A minimum direct gap of 1.26 eV, within 0.10 eV, is looked for among 15 crystals of four elements. Candidates are calculated singly with PBEsol in VASP 6.6.1. The mean nearest-neighbour distance of each candidate, known from earlier calculations, is listed in the table below.

```
candidate,mean nearest-neighbour distance (Å)
Al4SbAsP2 (Pmm2),2.43
ZnGa2Te2Se2 (C2),2.50
SrCaPt2O6 (P-6m2),2.15
CaCd2C3N6 (C2/m),1.52
Cu2SiSeS2 (Imm2),2.20
KPCO (R3m),1.73
ZrHfTi2Se8 (Pm),2.60
Sc2Ga2InN5 (Immm),2.16
InCu2BTe4 (I-4),2.43
Rb2KVO8 (I-42m),1.81
LuYSc2O6 (P4/mmm),2.14
Na3CaLuSe4 (P-43m),2.76
KSc2AgS4 (P2/m),2.63
Cs2AgAuCl6 (I4/mmm),2.60
VIn2PO8 (Amm2),1.70
```

The candidates were chosen with the help of a trend seen in earlier results for crystals of four elements: where the mean nearest-neighbour distance is larger, the minimum direct gap is mostly smaller. The first candidate is KPCO, for which 3.55 eV is obtained. Too high a value is found, so the search moves to a larger mean nearest-neighbour distance. For ZrHfTi2Se8, with 2.60 Å, 0.16 eV is obtained. Since the value is too low, a smaller mean nearest-neighbour distance is looked for. Cu2SiSeS2 (2.20 Å) is chosen and gives 0.34 eV. The value lies below the target, and a candidate with a smaller mean nearest-neighbour distance is taken: Rb2KVO8 (1.81 Å), which gives 1.29 eV. This crystal matches the target of 1.26 eV within the tolerance and is taken as the result of the search.